Search for a target effective electron mass among crystals that contain magnesium

We sought the crystal among 10 crystals that contain magnesium whose effective electron mass is 0.520 mₑ, within 0.010 mₑ. The effective electron mass was calculated for one candidate at a time with r2SCAN in VASP. All structures were first relaxed with LDA, a method other than the one used here.

The following table reports, for each candidate, the minimum direct gap obtained in earlier calculations.

| candidate | structure | minimum direct gap (eV) |
|---|---|---|
| MgZnGe2O6 | R3 | 4.032 |
| Mg3ZnSe4 | P4/mmm | 1.384 |
| MgSiO3 | C2/m | 5.859 |
| Mg6ZnCdSe8 | Cmmm | 0.838 |
| Mg6ZnCdS8 | Cmmm | 1.527 |
| MgZn2CdO4 | Pmm2 | 1.260 |
| MgZnSe2 | R3m | 2.413 |
| MgPbSe2 | R3m | 1.870 |
| MgZnF4 | Cmmm | 5.890 |
| Mg6ZnCdO8 | Cmmm | 2.687 |

In earlier results for crystals that contain magnesium, crystals whose minimum direct gap is larger mostly have a larger effective electron mass. We rely on this trend when selecting candidates.

We started with MgPbSe2, which gave 0.476 mₑ. With the result below the target, we turned to Mg6ZnCdO8, whose minimum direct gap of 2.687 eV is larger. It yielded 0.354 mₑ. The result for Mg6ZnCdO8 moved away from the target, against the rule of thumb. So the minimum direct gap is not all that counts. To raise the result, the next candidate needed a larger minimum direct gap. MgSiO3, with 5.859 eV, gave 0.443 mₑ. Since the value was below the target, we chose a crystal with a larger minimum direct gap. The choice was MgZnF4, at 5.890 eV, which gave 0.513 mₑ. It is therefore the crystal that was looked for. The search required four runs.